This search looks for the biaxial strain in the (001) plane at which the in-plane stress of Hf2Pd (I4/mmm) equals −0.9 GPa, with a tolerance of 0.2 GPa. The calculations are done with PBEsol in the unnamed code. Only the settings -1, -0.5, +0.5 and +1 % can be computed.

Run one is made at +1 % and gives 1.8 GPa. The value so far is too high. Since more stretching needs more tensile stress, the next setting is +0.5 %. It gives 0.9 GPa. The last two runs, joined by a straight line, meet the target near −0.50 %. Of the available settings, −0.5 % is closest. It gives −0.8 GPa. With the target at −0.9 GPa, the result falls within the tolerance. The search therefore stops.